### Tuning the lattice parameter a of TaS2 (single layer) by share of S replaced by Se

TaS2 (single layer): vary share of S replaced by Se until the lattice parameter a is 3.433 Å (tolerance 0.005 Å). Calculated with PBEsol using GPAW. Runs are available only at 0, 16.7, 66.7, 83.3 and 100 %.

First run at 83.3 % gives 3.419 Å. Below target, direction unknown from one point. Second run at 66.7 % gives 3.401 Å. From a linear fit to the last two runs, target near 96 %. Closest setting 100 % gives 3.434 Å. This is within the tolerance around the target of 3.433 Å, so the search ends here after three runs.